The question here is which strain along [001] under uniaxial stress brings the transverse strain of CrAlFeSb (P2_1) to 0.31 %, within 0.05 %. We answer it with PET-OMat-S calculations in UPET. Results can be obtained for -2, -1, +1 and +2 % and nothing in between.

The search opens at +2 %, with a result of −0.48 %. With the current value too low, we can use a simple physical fact. A crystal that is stretched in one direction usually shrinks across it. Following this, the search moves to −1 % and obtains 0.29 %. This is close enough to the target of 0.31 %, and the search stops.